## Finding the biaxial strain in the (001) plane that gives TiSi (Cmmm) a chosen volume per atom

The biaxial strain in the (001) plane is varied until the volume per atom of TiSi (Cmmm), calculated with PBE in GPAW, lies within 0.040 Å³ of 14.879 Å³. The choice is limited to -1.5, 0, +1.5 and +3 %, since runs are possible only there.

Starting at +3 %, the value is 15.160 Å³.

0 % comes next and gives 14.643 Å³. It was chosen because the value so far is too high and stretching a crystal usually gives it more volume.

A straight line through the last two runs reaches the target at about +1.4 %. The nearest available setting, +1.5 %, gives 14.903 Å³.

That lies close enough to the target of 14.879 Å³, and the search stops here.